The question is at which biaxial strain in the (10-10) plane the mean nearest-neighbour distance of Ge3SnTe4 (R-3m) reaches 2.9905 Å, within 0.0007 Å. We answer it with PBEsol calculations in VASP 6.6.1. In this protocol, the allowed settings are fixed to 0, +0.8, +1.6 and +2.4 %. Intermediate settings cannot be run.

The starting point is +0.8 %, with a result of 2.9862 Å.

Known from physics: stretching a crystal usually moves its atoms apart. With the current value too low, the search moves to +1.6 % and obtains 2.9908 Å.

This lies within the tolerance around the target of 2.9905 Å, so the search ends after two runs.